Dependence of the mean nearest-neighbour distance of Te (P3_121) on strain along [0001] under uniaxial stress

Calculations with HSE06 in VASP 6.6.1 are used to find the strain along [0001] under uniaxial stress at which Te (P3_121) has a mean nearest-neighbour distance of 2.7994 Å, within 0.0005 Å. Runs are restricted to -1, -0.5, 0, +0.5 and +1 %.

The search is started at -1 %, where 2.7895 Å is obtained.

Because stretching a crystal usually moves its atoms apart, and the value so far is too low, the search was moved to -0.5 %. A value of 2.7920 Å was found.

A straight-line estimate through the last two points gives about +0.98 %. The nearest available setting is +1 %, and it yields 2.7997 Å.

The target of 2.7994 Å is thereby met within the tolerance. No further runs are needed.